On the strain along [010] under uniaxial stress at which TiTa2VC4 (C2/m) attains a set uniaxial stress

The search concerns TiTa2VC4 (C2/m): which strain along [010] under uniaxial stress gives a uniaxial stress of 8.751 GPa, within 1.000 GPa? It is carried out with PBE in CP2K 2026.2. Only the settings -2.4, -1.2, +1.2 and +2.4 % can be used for runs.

At +1.2 %, the first result is 5.827 GPa.

So far the result is too low. It is known that more stretching needs more tensile stress. The next setting was therefore +2.4 %, which gave 11.342 GPa. No available setting satisfies the tolerance. +1.2 % and +2.4 % are neighbours whose results enclose 8.751 GPa, but neither is close enough. +2.4 % is the closest, with 11.342 GPa. Linear interpolation between them gives about +1.8 %.